The goal is a Fermi velocity of 10.3 ×10⁵ m/s, within 0.3 ×10⁵ m/s, among 11 crystals of space group R-3m. The candidates are calculated one by one with LDA in FLEUR. The crystal structures used here had been relaxed beforehand with PBE.

The mean atomic mass is already known for every candidate and is listed below.

\begin{tabular}{lr}
\hline
candidate & mean atomic mass (u) \\
\hline
ZrVC2 & 41.55 \\
ZrNbC2 & 52.04 \\
CoNiO2 & 37.41 \\
CoAg & 83.40 \\
TiAl & 37.42 \\
InBi & 161.90 \\
KDyS2 & 66.43 \\
NiRu & 79.88 \\
Hg2TeS & 140.21 \\
Cd3Pb & 136.11 \\
AlInBi2 & 139.94 \\
\hline
\end{tabular}

For crystals of space group R-3m, earlier results suggest that the mean atomic mass and the Fermi velocity mostly rise together, so those with a higher mean atomic mass tend to have a higher Fermi velocity. This guides the choice. Starting with AlInBi2, the Fermi velocity is 8.1 ×10⁵ m/s. Because the result is too low, we choose InBi next, whose mean atomic mass of 161.90 u is higher. Its value is 10.5 ×10⁵ m/s. This is the crystal we were looking for, so the search ends here, after two runs.